Which of 12 crystals that contain indium has a Fermi velocity of 6.40 ×10⁵ m/s, within 0.20 ×10⁵ m/s, is examined here with rSCAN in GPAW, the Fermi velocity being calculated for one candidate at a time. For all candidates the mean atomic mass is available beforehand, as given below.

```
candidate,mean atomic mass (u)
HfInCu2 (Heusler),105.10
In2Pt (antifluorite),141.57
TiIn (P4/mmm),81.34
InAs (rock salt),94.87
LuIn3 (Cu3Au type),129.86
InSb (rock salt),118.29
In2Pd (antifluorite),112.02
YInCu2 (Heusler),82.70
InC (rock salt),63.42
InPd (CsCl type),110.62
InTe (rock salt),121.21
In2Au (antifluorite),142.20
```

Earlier results for crystals that contain indium show that those with a higher mean atomic mass mostly have a higher Fermi velocity. This trend was used to guide the choice of candidates.

A value of 11.96 ×10⁵ m/s is found for the first candidate, In2Au. To lower the result, a crystal with a lower mean atomic mass is selected: YInCu2 (82.70 u). Its calculation yields 7.14 ×10⁵ m/s. The last two results, joined by a straight line, indicate a mean atomic mass of approximately 73.57 u. The candidate closest to this, TiIn (81.34 u), gives 4.00 ×10⁵ m/s. After three runs, the search was concluded without a match. A mean atomic mass between 81.34 u and 82.70 u is indicated for the sought crystal by the guiding rule and the data collected, but no untried candidate lies within that range. The nearest result was that of YInCu2, 7.14 ×10⁵ m/s.